To find where the work function of Zn5Au (P-62m) comes to 4.005 eV, within 0.010 eV, we vary the thickness of a film with (10-10) faces and calculate each setting with r2SCAN in the unnamed code. Each candidate setting must come from this list: 4.1, 8.2, 12.4 and 16.5 Å.

The search opens at 12.4 Å with a result of 3.886 eV.

Too low. To find the direction, we add a run at 8.2 Å and obtain 4.006 eV.

This result lies close enough to the target of 4.005 eV, and the search ends after two runs.